At what biaxial strain in its plane does the mean nearest-neighbour distance of BiSbSe3 (single layer) reach 2.869 Å, to within 0.002 Å? We answer this with calculations using PET-MAD-S 1.6+D3(BJ) in UPET. Calculations can only be run at the following settings: 0, +1.2, +2.4 and +4.8 %.

Starting at 0 %, we obtain 2.850 Å.

The value so far is too low. Since stretching a crystal usually moves its atoms apart, the next setting should be +2.4 %, which gives 2.870 Å.

That is within the tolerance, so the search finishes after two runs.